## A target maximum zone-centre phonon frequency without LO shift among crystals of space group I2_12_12_1

Among 11 crystals of space group I2_12_12_1, we seek one with a maximum zone-centre phonon frequency without LO shift of 837.6 cm⁻¹ within 20.0 cm⁻¹. The calculations use PET-MAD-S 1.6 as implemented in UPET, one candidate at a time.

The table gives the volume per atom of the candidates, taken from earlier calculations.

| candidate | volume per atom (Å³) |
|---|---|
| ZnSiSbAs | 24.435 |
| BePbTeC | 24.128 |
| InAgTeS | 28.807 |
| ZnSnAsP | 23.947 |
| AlAgSeS | 22.819 |
| GaCuTeSe | 24.569 |
| AlAuSeS | 22.344 |
| AlCuBrN | 16.322 |
| HgSiSbAs | 27.181 |
| MgSnAsP | 26.460 |
| GaCuAsBr | 23.634 |

Among crystals of space group I2_12_12_1, those with a larger volume per atom mostly have a lower maximum zone-centre phonon frequency without LO shift, according to earlier results. The search uses this trend. We start with AlAgSeS, which gives 418.9 cm⁻¹. Since the value is below the target, we try AlCuBrN, with a smaller volume per atom of 16.322 Å³. This gives 832.1 cm⁻¹. It matches 837.6 cm⁻¹ within the tolerance. The search ends after two runs.